## Finding the strain along [11-20] under uniaxial stress that gives V3Se2S4 (P-3m1) a desired volume per atom

The question here is at which strain along [11-20] under uniaxial stress the volume per atom of V3Se2S4 (P-3m1) reaches 17.062 Å³, within 0.007 Å³. Calculations with PBE+D3(BJ) in GPAW are used to answer it. Calculations are available only at the following settings: 0, +0.5, +1 and +1.5 %.

A first calculation at 0 % yields 17.004 Å³.

The value so far is too low. Since stretching a crystal usually gives it more volume, the next setting to try is +0.5 %, which gives 17.058 Å³. With that, the target is met within the tolerance, and the search ends.